### Screening films with (100) faces by ionisation energy

There are 13 films with (100) faces to choose from. We want one with an ionisation energy of 3.38 eV, give or take 0.10 eV. We calculate one candidate at a time with PBE in GPAW 26.7.0. Earlier calculations give the mean nearest-neighbour distance for each candidate. They are listed in the table below.

\begin{tabular}{lrrr}
\hline
candidate & crystal structure & film & mean nearest-neighbour distance (Å) \\
\hline
Sr2TiSnO6(100) & I4/m & 11.3 Å & 2.0606 \\
PbSbBrO2(100) & I4mm & 7.9 Å & 2.3304 \\
Zr2Ti2SeO7(100) & – & 8 Å, Se at the surface & 1.9702 \\
Cd2SnF6(100) & I4/mmm & 5.9 Å & 2.3207 \\
LiBeAs(100) & P4/nmm & 9.4 Å & 2.3779 \\
NaZnSb(100) & P4/nmm & 4.5 Å & 2.7947 \\
GaTlTeSe(100) & P4/mbm & 8.5 Å & 2.7173 \\
GaB2As3(100) & Imm2 & 7.2 Å & 2.1282 \\
GeO2(100) & rutile & 6.7 Å & 1.8717 \\
CuAgAs2Te2(100) & Pmn2\_1 & 4.4 Å & 2.4914 \\
Ga5Sb4As(100) & Imm2 & 4.3 Å & 2.5684 \\
Al2Ga3As5(100) & Imm2 & 8.1 Å & 2.4702 \\
Ga4InAs5(100) & Imm2 & 4.1 Å & 2.4622 \\
\hline
\end{tabular}

For films with (100) faces, earlier results show that the mean nearest-neighbour distance and the ionisation energy mostly move in opposite ways. So a larger mean nearest-neighbour distance points to a lower ionisation energy. I chose candidates with this in mind.

For GaB2As3(100), the first candidate, we get 5.03 eV. The result is above the target. The next candidate should have a larger mean nearest-neighbour distance. We choose CuAgAs2Te2(100), at 2.4914 Å. It gives 4.82 eV. This is too high. So we pick a crystal with a larger mean nearest-neighbour distance: NaZnSb(100), with 2.7947 Å. It gives 3.42 eV. NaZnSb(100) gives 3.42 eV, which is close enough to 3.38 eV. The search is finished after three runs.